Determination of the biaxial strain in the (001) plane that gives In3P2N (Pm) a prescribed volume per atom

The aim is to establish the biaxial strain in the (001) plane for which the volume per atom of In3P2N (Pm) lies within 0.1 Å³ of 21.1 Å³. To this end, runs at several settings were made with PBEsol in VASP 6.6.1. Only the settings -2.4, -1.6, -0.8 and 0 % are accessible to calculation.

Starting at 0 %, one obtains 21.6 Å³. The value obtained so far is too high. Since stretching a crystal usually gives it more volume, the next run is made at −1.6 %, which gives 21.1 Å³. The deviation from the target is within the tolerance, and the search ends here.